The aim here is to find the pressure at which the density of Ta2O5 (C2/c) reaches 8.751 g/cm³, to within 0.030 g/cm³. This was done with calculations using PET-OMAD-S in UPET 0.3.1. In practice, runs were possible at the following settings and no others: 0, 3, 6 and 9 GPa.

At 6 GPa, the first calculation gives 9.204 g/cm³. It is known that pressure raises the density. As the result up to this point was too high, this pointed towards 0 GPa, which gave 8.763 g/cm³. This is close enough to 8.751 g/cm³ to meet the tolerance, and so the search ended.